Using LDA in GPAW, I calculated the ionisation energy for one candidate at a time, to find which of 9 films that contain tellurium reaches 5.22 eV within 0.04 eV. Before these calculations, the structures were relaxed with HSE06. From earlier calculations, the band gap of every candidate is already known. The values are as follows.

| candidate | crystal structure | film | band gap (eV) |
|---|---|---|---|
| In2GeTe(110) | I-42d | 4.5 Å | 1.2 |
| Sc2TeS2(010) | Immm | 5.1 Å | 1.6 |
| ZnAlSbTe(11-20) | R3m | 8.7 Å | 1.3 |
| SrGeTeO6(11-20) | P312 | 5.1 Å | 2.1 |
| Zn2BeTeSe2(11-20) | P3m1 | 9.9 Å | 1.7 |
| Sn2Te5(100) | C2/m | 5.8 Å | 1.0 |
| Ag2SnTe2Se(010) | Cmc2_1 | 13.4 Å | 0.2 |
| TeO2(100) | P2_12_12_1 | 10.7 Å | 2.7 |
| Ga2GeTe(110) | I-42d | 4.2 Å | 1.1 |

In earlier results for films that contain tellurium, the band gaps and ionisation energies mostly rise together, a larger band gap going with a higher ionisation energy. I used this when choosing among the candidates. The search began with Sn2Te5(100), which gave 4.74 eV. To bring the value up, the next crystal needed a larger band gap. I took Sc2TeS2(010), with 1.6 eV, and the result was 5.86 eV. Joining the last two results by a straight line suggests a band gap of about 1.3 eV. I took ZnAlSbTe(11-20) (1.3 eV), the nearest of those left, and obtained 5.19 eV. This is the crystal I was looking for, so the search ends here.